At which strain along [0001] under uniaxial stress does the volume per atom of SrNbSbS6 (P312) hit 24.494 Å³, within 0.040 Å³? We find out by running LDA calculations in the unnamed plane-wave code. Keep in mind that the calculations can only be done at -3, -1.5, 0, +1.5 and +3 %.

The first run, at 0 %, gives 24.064 Å³.

So far the result is too low. We know that stretching a crystal usually gives it more volume, so that points to +3 % as the next setting. It gives 24.483 Å³.

The search ends here, since this is within the tolerance. Total: two runs.